### Selecting from lead-doped crystals by change in volume per atom

The aim was to find, among 10 lead-doped crystals, a crystal with a change in volume per atom of 7.66 % within 0.20 %. Calculations used SevenNet-0 in SevenNet, one candidate after another.

Earlier calculations give the distance to the site's neighbours of every candidate. These values are listed below.

| candidate | crystal structure | defect | mean distance to neighbours (Å) |
|---|---|---|---|
| MoSiGe | I4mm | Pb-doped, cell of 27 atoms | 2.7594 |
| In | bcc | Pb-doped, cell of 32 atoms | 3.3792 |
| ZrSnTe | P4/nmm | Pb-doped, cell of 24 atoms | 3.2656 |
| InAlSb2 | R3m | Pb-doped, −1% biaxial strain in the (0001) plane, cell of 28 atoms | 2.9872 |
| ScAlN2 | Cm | Pb-doped, cell of 36 atoms | 2.3286 |
| NaMnO2 | P2/c | Pb-doped, cell of 32 atoms | 2.4972 |
| AlBO3 | R-3c | Pb-doped, cell of 40 atoms | 2.2862 |
| Sc2PCl3 | P4/mmm | Pb-doped, cell of 24 atoms | 2.7539 |
| LaYAl2O6 | Imm2 | Pb-doped, cell of 40 atoms | 2.1737 |
| Si4GeSnC4 | I-4 | Pb-doped, cell of 40 atoms | 2.6144 |

Earlier results for lead-doped crystals show that those with a larger distance to the site's neighbours mostly have a smaller change in volume per atom. We used this to guide the choice. The first calculation, for Pb-doped Sc2PCl3, gives 4.54 %. To raise the result, we chose Pb-doped AlBO3, whose distance to the site's neighbours is smaller (2.2862 Å). This gives 7.61 %. It is therefore the crystal we were looking for. The search took two runs.